Which of 11 crystals that contain thallium reaches a Young's modulus of 23 GPa, to within 3 GPa? Candidates are calculated in turn with PET-MAD-S 1.6 in UPET.

The following table collects the formation energy of each candidate from earlier calculations.

| candidate | formation energy (eV/atom) |
|---|---|
| TlSiP (R3m) | 0.15 |
| KTlI2 (P-3m1) | -1.35 |
| TlHgCl3 (cubic perovskite) | -0.91 |
| Mg10Al3Tl (Cm) | -0.01 |
| SrTl2PbI6 (C2/m) | -1.28 |
| InTl3C3 (P-6m2) | 1.40 |
| CsTlBr2 (P-3m1) | -1.58 |
| TlAuPd2 (Pm-3m) | -0.18 |
| Tl2CS (R-3m) | 0.84 |
| Tl2SnAs2S6 (P-3) | -0.42 |
| TlAgGeF6 (F-43m) | -2.25 |

For crystals that contain thallium, earlier results link a higher formation energy with a higher Young's modulus in most cases, which indicates where to look next.

Calculation starts with Tl2CS, whose Young's modulus comes out at 87 GPa.

With the result above the target, the search moves to a lower formation energy and takes CsTlBr2 (-1.58 eV/atom), which gives 15 GPa.

Joining the last two points by a straight line gives about -1.31 eV/atom as the formation energy for the target. Among those left, SrTl2PbI6 at -1.28 eV/atom is nearest, with a result of 17 GPa.

Following a straight line through the two latest results, the target lies at a formation energy near -0.38 eV/atom, so Tl2SnAs2S6 (-0.42 eV/atom), the nearest remaining candidate, is tried and gives 38 GPa.

A linear estimate from the last two results places the target near a formation energy of -1.03 eV/atom. The closest remaining candidate is TlHgCl3 (-0.91 eV/atom), which yields 32 GPa.

After five runs, the search stops short of its aim. The accumulated results and the guiding rule place the formation energy of the wanted crystal between -1.28 eV/atom and -0.91 eV/atom. None of the remaining candidates lies in that interval, and the nearest value obtained was 17 GPa, for SrTl2PbI6.